Selection among crystals of space group Im-3m by density

Which of the 12 crystals of space group Im-3m has a density of 10.3 g/cm³, to within 0.3 g/cm³? Calculations with LDA in GPAW answer this, taking one candidate at a time. The mean atomic mass of each candidate, known beforehand, is given in the table.

| candidate | mean atomic mass (u) |
|---|---|
| NbAu7 | 184 |
| Mg4Au3Rh | 99 |
| Li4TiNb3 | 44 |
| Al4Co3Os | 59 |
| Mn4Hg3Pd | 116 |
| Mn4Zn3Pd | 65 |
| Nb7Au | 106 |
| MnGa4 | 67 |
| Ga7Pt3 | 107 |
| Mg4AuRh3 | 75 |
| Nb3Au5 | 158 |
| Al4Ni3Pt | 60 |

Among crystals of space group Im-3m, a higher mean atomic mass has in earlier results mostly gone with a higher density. The choice of candidates follows this rule. Starting with Li4TiNb3, the calculated density is 5.1 g/cm³. The result falls short of the target. The next candidate has a higher mean atomic mass: Nb7Au (106 u), giving 10.4 g/cm³. With this result the crystal matches the target of 10.3 g/cm³ within the tolerance, and the search stops.